Finding the pressure that gives Ta2Si (I4/mcm) a desired density

At which pressure does the density of Ta2Si (I4/mcm) come to 14.093 g/cm³, within 0.040 g/cm³? We settle this by calculations with PBEsol in VASP 6.6.1. Calculations are available only at the following settings: 0, 4, 8, 12 and 16 GPa.

The search opens with a run at 4 GPa, which gives 13.866 g/cm³.

The value so far is too low. Since pressure raises the density, the next setting to try is 12 GPa, which gives 14.299 g/cm³.

A linear estimate from the last two points puts the target near 8.2 GPa, so we run at 8 GPa, the closest setting, and obtain 14.087 g/cm³.

This is close enough to 14.093 g/cm³ to end the search, which took three runs in total.